Calculations with PBEsol in Quantum ESPRESSO are used to determine the biaxial strain in the (0001) plane at which SiGe5C2 (R3m) reaches an in-plane stress of 3.5 GPa, allowing a deviation of 0.4 GPa. Calculations are available only at -2, -1, +1 and +2 %, so the answer can be given only in terms of these settings.

A first calculation at +1 % gives a value of 1.6 GPa. The value obtained so far is too low, and since more stretching needs more tensile stress, the next run was placed at +2 %, which gave 3.4 GPa. The result is thus within the tolerance, which concludes the search after two runs.